**Searching crystals that contain tungsten for a target minimum direct gap**

This page follows a search among 14 crystals that contain tungsten for a minimum direct gap of 1.97 eV, within 0.04 eV. Each candidate gets its own LDA calculation in GPAW. We relax the crystal structures with rev-vdW-DF2 before these calculations. The known mean atomic mass of every candidate appears in the following table.

```
candidate,mean atomic mass (u)
WMoTe4 (Pmmn),131.70
W4Te3Se5 (Pm),126.08
WSiSb2O8 (Pm),48.62
WMoS4 (Pmma),68.01
WMoO4 (P-3m1),57.30
NbReW2S8 (Pmm2),75.27
W3MoTe2Se6 (Pm),114.71
WMoTe2Se2 (P3m1),115.49
WS2 (P6_3/mmc),82.65
W3MoTe4Se4 (Pm),122.81
W2SeS3 (P3m1),90.47
WMoSeS3 (Pm),75.82
W2SeS3 (P2_1/m),90.47
WMoTe3S (Pmc2_1),115.77
```

The choice of candidates follows earlier results for crystals that contain tungsten, in which those with a higher mean atomic mass mostly show a smaller minimum direct gap. For WMoTe4, the first candidate, we get 0.81 eV. The value falls short, and WSiSb2O8 (mean atomic mass 48.62 u, which is lower) comes next, giving 1.98 eV. This is the crystal we look for, and no further candidates are needed.